Finding the pressure that gives InNi2Sb (P2_1) a chosen lattice parameter b

At which pressure does the lattice parameter b of InNi2Sb (P2_1) reach 5.1175 Å, within 0.0100 Å? We answer this with PBE calculations in VASP 6.6.1. The calculations cover only the settings 0, 4, 8 and 16 GPa.

We begin at 0 GPa and obtain 5.1983 Å. So far the value is too high. Given that pressure usually shortens the lattice parameters, the search turns to 8 GPa, where the calculation yields 5.0451 Å. A straight line through the last two runs reaches the target at about 4.2 GPa. The nearest available setting is 4 GPa, and it gives 5.1140 Å. After three runs, the setting 4 GPa yields 5.1140 Å and so meets the target.